## Crystals of three elements and the search for a wanted Young's modulus

Which of 16 crystals of three elements has a Young's modulus of 69.24 GPa, within 8.00 GPa? We calculate the Young's modulus with PET-OMat-S in UPET 0.3.1, one candidate at a time.

Previous calculations provide the volume per atom of all candidates, and the following table summarizes them.

| candidate | volume per atom (Å³) |
|---|---|
| MgZn3Se4 (P3m1) | 24.445 |
| HgSn2Se3 (P-3m1) | 26.764 |
| Sc2BiP (P6_3/mmc) | 22.548 |
| LaVN2 (P4/mmm) | 14.229 |
| Zn4TeS3 (P3m1) | 22.394 |
| AlCoAg2 (P3m1) | 15.360 |
| CoCuAg2 (Pmm2) | 14.768 |
| MgCo6Si6 (P6/mmm) | 11.917 |
| ZrRu2Si2 (I4/mmm) | 15.704 |
| Si4GeSn (P3m1) | 23.261 |
| PdRuGe (half-Heusler) | 16.263 |
| ZrTi2N3 (Cmmm) | 10.600 |
| Co3PtSi4 (R3) | 11.807 |
| Nb7MoN8 (P2/m) | 10.980 |
| MnNiPd2 (Pmm2) | 13.929 |
| Sc3HfRu8 (R3m) | 16.379 |

The choice of the next candidate follows a trend seen in earlier results for crystals of three elements: a larger volume per atom mostly comes with a lower Young's modulus.

1. We begin with PdRuGe, which gives 145.72 GPa.
2. Too high a value calls for a larger volume per atom. With 22.548 Å³, Sc2BiP fits, and its calculation yields 80.33 GPa.
3. The last two results, joined by a straight line, point to a volume per atom of about 23.614 Å³. Of the candidates left, Si4GeSn (23.261 Å³) comes closest, and its calculation returns 111.61 GPa.
4. The rule of thumb fails for Si4GeSn, whose result lies further from the target. The volume per atom therefore does not determine everything, and we carry on. Since the result exceeds the target, the next candidate has a larger volume per atom. We take HgSn2Se3 (26.764 Å³) and find 16.93 GPa.
5. A linear estimate from the last two results places the target near a volume per atom of 24.829 Å³. We take MgZn3Se4, the closest of those left at 24.445 Å³, and obtain 61.26 GPa.

With this crystal the search reaches its goal. It takes five runs in all.